The aim was to find the pressure at which AlGaO3 (R-3) attained a band gap of 4.03 eV within 0.01 eV. Calculations were performed with PBEsol in VASP 6.6.1. Only the settings 0, 1.5, 3 and 4.5 GPa were available for the calculations.

At 1.5 GPa, the initial run resulted in 4.10 eV.

The first value was too high. To find the direction of change, a run at 0 GPa was added, yielding 4.03 eV. With this value within the tolerance, the search ended.